Search over strain along [11-20] under uniaxial stress for a target density in HfTiNb2C2N2 (P3m1)

The question was at which strain along [11-20] under uniaxial stress the density of HfTiNb2C2N2 (P3m1) reaches 9.050 g/cm³, within 0.008 g/cm³. We answered it with LDA calculations in VASP. The possible settings were -1, 0, +1 and +2 %, and runs were restricted to these.

The first run, at 0 %, gave 9.149 g/cm³.

Because stretching a crystal usually lowers its density and the last result was too high, the next setting followed directly: +1 %. Its run gave 9.099 g/cm³.

A linear estimate from the last two runs gave about +2.0 %. At +2 %, the nearest available setting, the result was 9.049 g/cm³.

The target was met at +2 % with 9.049 g/cm³.